The 11 candidates are crystals of three elements, and the aim is a transverse speed of sound of 3.572 km/s within 0.080 km/s. Calculations use LDA in CP2K 2026.2, one candidate per run. Listed below is the mean atomic mass of each candidate, known beforehand.

| candidate | structure | mean atomic mass (u) |
|---|---|---|
| Hg5Se2S3 | R3m | 125.71 |
| Al2SbAs | R3m | 62.66 |
| AlGa2Sb3 | I-4m2 | 88.62 |
| Co2NiTe4 | spinel | 98.14 |
| AlCuAg | P3m1 | 66.13 |
| Cd2TeS | R3m | 96.12 |
| Ge2SnSe3 | P3m1 | 83.48 |
| BPS4 | I-4 | 28.34 |
| ZnCdSe2 | P3m1 | 83.93 |
| MgSiN2 | P3m1 | 20.10 |
| ScInO3 | R3c | 41.55 |

Previous results for crystals of three elements indicate that a higher mean atomic mass mostly comes with a lower transverse speed of sound. Candidates were chosen with this in mind.

A first calculation, for Cd2TeS, gives 1.692 km/s. The result is too low, so a crystal with a lower mean atomic mass is taken next: ScInO3, with 41.55 u. It gives 3.570 km/s. This crystal matches the target, so the search is stopped. Total: two runs.